Search over pressure for Li2NF (P-6m2): the volume per atom should come to 8.24 Å³ within 0.07 Å³. Calculations: PBEsol, VASP 6.6.1. Only the settings 0, 5, 10 and 15 GPa are open for runs.

Run 1 at 0 GPa yields 8.78 Å³. The last result is too high, and pressure lowers the volume per atom. The next run therefore uses 5 GPa and gives 8.20 Å³. This meets the target within the tolerance, and no further runs are needed. Between the runs, an interpolation puts exactly 8.24 Å³ at about 4.66 GPa.